## Determination of the strain along [001] under uniaxial stress that yields a prescribed mean nearest-neighbour distance in Mg2AlGaIn2O8 (Pm)

At which strain along [001] under uniaxial stress does the mean nearest-neighbour distance of Mg2AlGaIn2O8 (Pm) come to 1.990 Å, within 0.001 Å? This is determined below with SevenNet-l3i5 in SevenNet 0.13.0. The settings considered here are restricted to 0, +1, +2 and +3 %.

At +2 %, a value of 1.986 Å is obtained.

It is known that stretching a crystal usually moves its atoms apart. With the current value too low, the calculation was therefore repeated at +3 %, which yielded 1.990 Å. The target of 1.990 Å is thus reached at +3 %, with 1.990 Å.